Among 10 crystals that contain bismuth, one with a density of 4.988 g/cm³, within 0.100 g/cm³, is sought. Candidates are calculated one at a time with rVV10 in Quantum ESPRESSO. Known values of mean atomic mass for the candidates:

```
candidate,structure,mean atomic mass (u)
Bi3As,Cm,175.5
GeBiSbTe4,R3m,130.5
InBiTe3,Cm,141.3
SnBiSbSe4,R3m,109.3
LiBiBr4,R-3m,89.3
GeBi4Te7,P-3m1,150.1
SiPbBi2,R3m,163.3
Bi4Te3,R-3m,174.1
InGe2BiS5,P3m1,69.9
Ge2BiSbSe5,P3m1,96.8
```

In earlier results for crystals that contain bismuth, mean atomic mass and density mostly rise together, a higher mean atomic mass coming with a higher density. The next candidate is chosen accordingly.

First comes GeBi4Te7, which gives 7.198 g/cm³. This is above the target. A candidate with a lower mean atomic mass should help, and LiBiBr4 has one, at 89.3 u. Its result is 5.184 g/cm³. This is more than the target, which points toward a lower mean atomic mass. InGe2BiS5, with 69.9 u, gives 4.955 g/cm³. This is the crystal that was looked for, and the search ends.